Matching a required band gap across crystals that contain scandium

Which of the 12 crystals that contain scandium has a band gap of 2.298 eV, within 0.100 eV? To answer this, candidates were calculated one after another with PBEsol in ABINIT 10.8.3.

Below, the candidates are listed together with their previously known mean atomic mass.

\begin{tabular}{lrr}
\hline
candidate & structure & mean atomic mass (u) \\
\hline
Sc3InN & Pm-3m & 53 \\
YScGa2N4 & Cmmm & 41 \\
ScAl3GaInN6 & Cm & 33 \\
Ba2ScNbO6 & P4/mmm & 51 \\
Sc3Ga2InN6 & P2/m & 39 \\
MgScGaO4 & R3m & 29 \\
LuMgScO4 & I4mm & 44 \\
ScGa2InO6 & P-3m1 & 40 \\
ScAl6GaN8 & P1 & 24 \\
ScAlMgO4 & R3m & 23 \\
ScAl5N6 & P3m1 & 22 \\
KScSn2O6 & P4/mmm & 42 \\
\hline
\end{tabular}

In previous work on crystals that contain scandium, crystals with a higher mean atomic mass were found for the most part to have a smaller band gap. This observation informed the order in which candidates were examined.

1. For the first candidate, ScAlMgO4, the calculation gave 4.274 eV.
2. With the result above the target, the search moved to ScGa2InO6, whose mean atomic mass is higher at 40 u, and obtained 2.101 eV.
3. Fitting a straight line to the last two results suggests a mean atomic mass of roughly 38 u. Sc3Ga2InN6, at 39 u, is the closest of the candidates left and gave 1.180 eV.
4. The result for Sc3Ga2InN6 moved away from the target, contrary to the rule of thumb, which indicates that the mean atomic mass is not the only factor. The search was nevertheless continued. Since the value was too low, MgScGaO4 was calculated next, its mean atomic mass of 29 u being lower. The result was 3.255 eV.
5. A linear estimate based on the two latest results puts the target near a mean atomic mass of 34 u. The nearest remaining candidate is ScAl3GaInN6, with 33 u, which yielded 2.247 eV.

As the value lies within the tolerance, this is the crystal sought, found after five runs.